Crystals that contain nickel: selection by maximum zone-centre phonon frequency without LO shift

The search covers 11 crystals that contain nickel, with the goal of a maximum zone-centre phonon frequency without LO shift of 426.3 cm⁻¹ to within 10.0 cm⁻¹. Candidates are calculated one by one with MACE-MPA-0 as implemented in MACE.

Values of the mean nearest-neighbour distance for the candidates are known from earlier calculations and are collected below.

| candidate | structure | mean nearest-neighbour distance (Å) |
|---|---|---|
| NiPtSi | I-4m2 | 2.396 |
| FeNi2Pt | Imma | 2.601 |
| NiPdBi2 | P-3m1 | 2.749 |
| Ni3Au3Sn2 | Pmm2 | 2.696 |
| ZnCdNiO3 | Imm2 | 2.041 |
| Fe2CoNi2Pt3 | Pmmm | 2.609 |
| InCoNiCu | F-43m | 2.598 |
| Co2NiRu | P4/mmm | 2.552 |
| BaNi2AsP | P4mm | 2.512 |
| Ni4Pd4Si5Ge3 | Pm | 2.367 |
| Ni2AuSn | P4/mmm | 2.711 |

In earlier results for crystals that contain nickel, those with a larger mean nearest-neighbour distance mostly had a lower maximum zone-centre phonon frequency without LO shift. The search relies on this trend when choosing candidates.

Starting with InCoNiCu, the search obtains a maximum zone-centre phonon frequency without LO shift of 204.5 cm⁻¹.

The value falls short of the target. The next choice is ZnCdNiO3, which has a smaller mean nearest-neighbour distance of 2.041 Å, and the calculation gives 486.7 cm⁻¹.

The result lies above the target, so the search turns to Ni4Pd4Si5Ge3, whose mean nearest-neighbour distance of 2.367 Å is larger. Its calculated value is 353.5 cm⁻¹.

The interval from 2.041 Å to 2.367 Å is where, according to the results and the guiding rule, the mean nearest-neighbour distance of the wanted crystal should lie. None of the candidates not yet computed falls inside it, and the search therefore ended without a result. Its closest approach was ZnCdNiO3, at 486.7 cm⁻¹.